## Biaxial strain in the (001) plane as a control on the minimum direct gap of Rb2PtS2 (Immm)

Which biaxial strain in the (001) plane gives Rb2PtS2 (Immm) a minimum direct gap of 1.79 eV, within 0.01 eV? We answer this with PBE calculations in CP2K. Runs are available at -3, -1.5, 0, +1.5 and +3 % and at no other setting, so the answer must be one of these.

Our first setting is 0 %. It gives 1.71 eV.

We fall short of the target, but one point does not tell us which way to move. A second run at +1.5 % gives 1.60 eV.

The last two runs, joined by a straight line, put the target at about -1.1 %. We take -1.5 % as the nearest setting and find 1.75 eV.

A linear estimate from the last two runs points to about -2.3 %. We run at -3 %, the closest setting we have, and get 1.79 eV.

With this value inside the tolerance, the search is complete after four runs.